At which pressure does the linear thermal expansion coefficient at 300 K of CaS (rock salt) reach 14.64 ×10⁻⁶/K, within 0.20 ×10⁻⁶/K? Calculations with PBE in Quantum ESPRESSO can answer this. Runs were possible at a fixed set of settings only. These were 0, 1, 2, 3 and 4 GPa.

The first run is at 2 GPa. It gives 12.40 ×10⁻⁶/K. The result is below the target. We need a second point to learn the direction. At 1 GPa, we get 13.38 ×10⁻⁶/K. Draw a straight line through the last two points. It reaches the target near −0.3 GPa. At 0 GPa, the nearest option, the result is 14.53 ×10⁻⁶/K. The value is within the tolerance. No further runs are needed.

Here are all the runs from this search, in the order they were carried out.

| pressure (GPa) | linear thermal expansion at 300 K (×10⁻⁶/K) |
|---|---|
| 2 | 12.40 |
| 1 | 13.38 |
| 0 | 14.53 |